The question addressed here is at which pressure the lattice parameter c of As (Cmce) comes to 4.1977 Å, allowing a deviation of 0.0060 Å. Calculations with PBE+D3(BJ), run in VASP 6.6.1, are used to answer it. Calculations in this data set can be run only at 0, 0.5, 1 and 2 GPa, and no intermediate settings are available.

Starting at 0 GPa, the value obtained is 4.2669 Å.

The value so far was too high, and since pressure usually shortens the lattice parameters, the search moved to 1 GPa, which gave 4.1999 Å. The result falls within the tolerance around the target 4.1977 Å, which ended the search after two runs.